Task: among 12 fluorine-doped crystals, find one with a substitution energy of 1.86 eV, within 0.10 eV. Each candidate is calculated in turn with PBE in the unnamed code.

The distance to the site's neighbours of every candidate is known from earlier calculations. Here they are.

```
candidate  crystal structure                     defect  mean distance to neighbours (Å)
TiMo7N8                 P3m1  F-doped, cell of 32 atoms                            2.372
Sr2ZrHfO6               I4/m  F-doped, cell of 30 atoms                            2.245
Mg2TiGeO6                 R3  F-doped, cell of 40 atoms                            2.171
ZrHf3O8                 P2/m  F-doped, cell of 24 atoms                            2.294
Mg3AlGaO6                R3m  F-doped, cell of 44 atoms                            1.954
LaYGeO5                   Pc  F-doped, cell of 32 atoms                            2.227
Ba2ZrNbO6             P4/mmm  F-doped, cell of 40 atoms                            2.237
Zr3CN                    R3c  F-doped, cell of 30 atoms                            2.411
NiSbO3                    R3  F-doped, cell of 40 atoms                            2.310
Ba2HfTiO6               Amm2  F-doped, cell of 40 atoms                            2.252
HfTaC2                  R-3m  F-doped, cell of 28 atoms                            2.460
CuO                 P4_2/mmc  F-doped, cell of 32 atoms                            2.092
```

Earlier results for fluorine-doped crystals help here. In these, the substitution energy is mostly lower when the distance to the site's neighbours is larger.

F-doped HfTaC2 is calculated first. Its substitution energy is -1.51 eV. The result is below the target. We pick a crystal with a smaller distance to the site's neighbours. This is F-doped CuO, at 2.092 Å. It gives -0.52 eV. Below the target. The next candidate, F-doped Mg3AlGaO6, has a smaller distance to the site's neighbours of 1.954 Å. It gives 1.83 eV. So this is the crystal we wanted. It meets 1.86 eV.